Screening films with (110) faces for a specified ionisation energy

The aim here is to identify, among 10 films with (110) faces, a crystal whose ionisation energy equals 4.46 eV within 0.04 eV. Candidates are calculated one after another with PBE+D3 in GPAW 26.7.0. The crystal structures had been relaxed beforehand with PBE. The candidates, together with their band gaps from earlier calculations, are listed below.

```
candidate       crystal structure                     film  band gap (eV)
SnS2(110)                   I-42d                    6.5 Å          1.697
InCuSe2(110)                I-42d                    8.3 Å          0.621
GaSb(110)             zinc blende                    4.4 Å          0.937
Ga5Sb2As3(110)                  –  10 Å, Sb at the surface          0.379
InAs(110)             zinc blende                    6.6 Å          0.571
GaAs(110)                       –  10 Å, As at the surface          0.876
CdTe(110)             zinc blende                   14.0 Å          1.152
CsKTe3(110)                Cmc2_1                   20.8 Å          0.574
GaP(110)              zinc blende                    9.7 Å          1.060
MgO(110)                rock salt                   10.5 Å          2.062
```

Previous results for films with (110) faces indicate that the ionisation energy is mostly higher where the band gap is larger. This relation informs the selection.

The first candidate is InCuSe2(110), for which the ionisation energy comes out as 4.80 eV. This result is too high, so a crystal with a smaller band gap is taken next: InAs(110), with a band gap of 0.571 eV. It gives 4.83 eV. The result for InAs(110) has moved away from the target, contrary to the rule of thumb, which indicates that the band gap is not the only factor involved. The search nonetheless continues. Since the value exceeds the target, the next candidate should have a smaller band gap. The choice falls on Ga5Sb2As3(110) (0.379 eV), which gives 4.48 eV. With this value, the crystal meets the target of 4.46 eV and the search is complete after three runs.